We search 13 crystals of four elements for a volume per atom of 21.36 Å³, within 0.40 Å³, calculating one candidate at a time with PBE+U in VASP. The following table lists the mean atomic mass of each candidate, which is already available.

```
candidate,mean atomic mass (u)
CsScFeF6 (Imma),38.6
Rb4Mn3CuF12 (Amm2),39.9
Li14MnCoO9 (P3),14.2
Ba2ZrMnO6 (Fm-3m),51.7
SmEuPt2Ge2 (Pmmn),139.6
Li4Co3Sn5O16 (Cm),37.6
Gd2ZnPtO6 (P2_1/c),67.1
Ba4CaCr5O15 (P4/m),43.6
RbMnMo2O8 (C2/m),38.4
Ba3SrNi4F16 (Cm),43.3
BaV4Mn3O12 (P1),34.9
Gd12AlGaCo4 (Immm),123.3
Rb2FeAgF6 (I4/mmm),44.9
```

Earlier results for crystals of four elements show that those with a higher mean atomic mass mostly have a larger volume per atom. This trend guides the choice of candidates.

For the first candidate, Rb4Mn3CuF12, the volume per atom comes out as 15.55 Å³.

This is too low, so a crystal with a higher mean atomic mass is next: Gd2ZnPtO6, with a mean atomic mass of 67.1 u. It gives 12.28 Å³.

Contrary to the rule of thumb, Gd2ZnPtO6 lies further from the target. The mean atomic mass alone does not decide the result, and the search goes on. Being below the target, this calls for a higher mean atomic mass. SmEuPt2Ge2, at 139.6 u, gives 21.34 Å³.

This crystal meets the target of 21.36 Å³ within the tolerance, and the search stops.